**Steering VCoSi (Pnma) towards a target in-plane stress through the biaxial strain in the (001) plane**

Calculations with PET-OMAD-S, run in UPET, are used to find the biaxial strain in the (001) plane that brings the in-plane stress of VCoSi (Pnma) to -4.06 GPa, allowing 0.40 GPa either way. The calculations can only be run at a fixed set of settings, however: -1, -0.5, +0.5 and +1 %.

We begin at +1 %, which yields 3.71 GPa. So far the value is too high. Since more stretching needs more tensile stress, the next setting to try is +0.5 %, which gives 1.89 GPa. A linear estimate from the last two runs points to roughly -1.13 %, so the next run is at -1 %, the nearest available, giving -3.93 GPa. Close enough to the target of -4.06 GPa, that result ends the search.